The aim here is to find the pressure that gives BaSrCoNiO5 (Pmmm) a change in volume per atom of -1.8 %, within 0.2 %. All runs use PET-OMat-S, in UPET. Values can be obtained at 2, 4, 6 and 8 GPa, but not in between.

At 8 GPa, the first run gives -6.5 %.

Too low a result at the end of the range leaves only one direction open. The first run gave such a result. The next run therefore uses 4 GPa. It yields -3.6 %.

A straight line through the last two runs reaches the target at about 1.5 GPa. The nearest setting available is 2 GPa. It gives -1.9 %.

This lies close enough to the target of -1.8 %. The search stops after three runs.

Every run described so far appears in the table below, in the order in which it was done.

| pressure (GPa) | change in volume (%) |
|---|---|
| 8 | -6.5 |
| 4 | -3.6 |
| 2 | -1.9 |